The question was which of 11 crystals that contain gallium has a band gap of 3.74 eV, within 0.10 eV. The band gap had to be calculated with r2SCAN in the unnamed plane-wave code for one candidate at a time.

The table below lists the formation energy of each candidate, as known from earlier calculations.

```
candidate             formation energy (eV/atom)
Ga3InAs4 (P-43m)                         −0.4205
Ti2GaN (P6_3/mmc)                        −1.3347
Ga5Sb4As (P4/mmm)                         0.2576
GaIn2AsP2 (Cm)                           −0.3916
Ba2Sc3GaO8 (P3)                          −3.1488
Ga3InN4 (P3m1)                           −0.4512
Sc3Al3Ga5BN12 (P31m)                     −1.1067
Ga5AsP3N (R3m)                           −0.3537
Al6GaInAs8 (Imm2)                        −0.5699
GaSe (rock salt)                         −0.3894
Al2GaSbAsP (P1)                          −0.4692
```

In earlier results for crystals that contain gallium, the formation energies and band gaps mostly move in opposite directions, a higher formation energy going with a smaller band gap. I used this when choosing among the candidates.

1. Starting with GaIn2AsP2, I obtained a band gap of 0.85 eV.
2. As the value was too low, I moved to Ba2Sc3GaO8, whose formation energy of −3.1488 eV/atom is lower. It gave 3.70 eV.

This crystal is therefore the one sought, found after two runs.